The aim here is to find at which strain along [0001] under uniaxial stress the uniaxial stress of ScGaO3 (P6_3/mmc) comes to 3.04 GPa, within 0.30 GPa. I answer this with MACE-MPA-0 calculations in MACE. Calculations can be carried out only at the following settings: -2, -1, +1 and +2 %.

The first run, at +1 %, gave 1.56 GPa. The value obtained so far was too low. Since more stretching needs more tensile stress, I chose +2 % as the next setting, which gave 3.09 GPa. With this value inside the tolerance, I stopped the search after two runs in total.